This part asks at which biaxial strain in the (001) plane the density of MnCoNi2 (Pmm2) comes to 9.097 g/cm³, with a tolerance of 0.020 g/cm³. To answer this, calculations were run with PBEsol in VASP. Calculations can only be carried out at the following settings: -4.5, -3, -1.5 and 0 %.

The search starts at -1.5 %, where the result is 9.224 g/cm³. The current result is too high. From physics it is known that stretching a crystal usually lowers its density. Following this, the next run used 0 % and gave 9.092 g/cm³. The result is within the tolerance, so the search is complete after two runs. Interpolation between the runs gives about -0.06 % as the setting for exactly 9.097 g/cm³.